The aim was to find the pressure at which the volume per atom of SiSn (P6_3mc) reached 27.07 Å³, within 0.10 Å³. Calculations with CHGNet 0.3.0 in the chgnet package were used to answer this. Runs were possible only at the following settings: 0, 2, 4, 6 and 8 GPa.

The search began at 0 GPa, which gave 27.78 Å³.

Because pressure lowers the volume per atom, a result that was too high indicated which side to search next. The workflow ran 2 GPa and obtained 27.02 Å³.

This was within the tolerance of the target, and the search ended after two runs.